For Ca2ZrSnS6 (P2_1/c), the thickness of a film with (010) faces is sought at which the ionisation energy equals 5.90 eV to within 0.03 eV. The runs are done with PBEsol in Quantum ESPRESSO 7.5. The available settings are limited to 3.5, 7, 10.5 and 14 Å.

The first run, at 14 Å, gives 6.09 eV. The starting setting lay at the limit of the range, and its value exceeded the target. All remaining candidates lay on one side of it. 10.5 Å was tried next and gave 6.05 eV. The direction was correct, the step too short. A run at 7 Å gives 5.88 eV. This is within the tolerance. The search ends after three runs.